Among 8 crystals that contain strontium, one is sought whose minimum direct gap equals 2.712 eV within 0.060 eV. Each candidate is calculated in turn with LDA+U in Quantum ESPRESSO. The atomic positions and cell shapes were optimized in advance with another method, PBEsol.

The table lists each candidate together with its mean atomic mass, which is already known.

```json
[
  {"candidate": "Sr2HfTiO6", "structure": "P4/mmm", "mean atomic mass (u)": 49.76},
  {"candidate": "BaSrTi2O6", "structure": "I4mm", "mean atomic mass (u)": 41.67},
  {"candidate": "Sr2HfPbO6", "structure": "P4/mmm", "mean atomic mass (u)": 65.69},
  {"candidate": "BaSrPb2O6", "structure": "Imm2", "mean atomic mass (u)": 73.53},
  {"candidate": "Sr2ZrTiO6", "structure": "I4/m", "mean atomic mass (u)": 41.03},
  {"candidate": "Sr2ZrTiO6", "structure": "P4mm", "mean atomic mass (u)": 41.03},
  {"candidate": "Sr2ZrTiO6", "structure": "P4/mmm", "mean atomic mass (u)": 41.03},
  {"candidate": "BaSrTi2O6", "structure": "Pmm2", "mean atomic mass (u)": 41.67}
]
```

For crystals that contain strontium, earlier results show a general trend: where the mean atomic mass is higher, the minimum direct gap is mostly smaller. This trend guides the choice. The search begins with BaSrTi2O6 (I4mm), and the calculation gives 2.230 eV. Since the result is below the target, a crystal with a lower mean atomic mass is chosen next. This is Sr2ZrTiO6 (P4mm), whose mean atomic mass is 41.03 u, and its result is 2.709 eV. This crystal meets the target of 2.712 eV within the tolerance, and the search ends after two runs.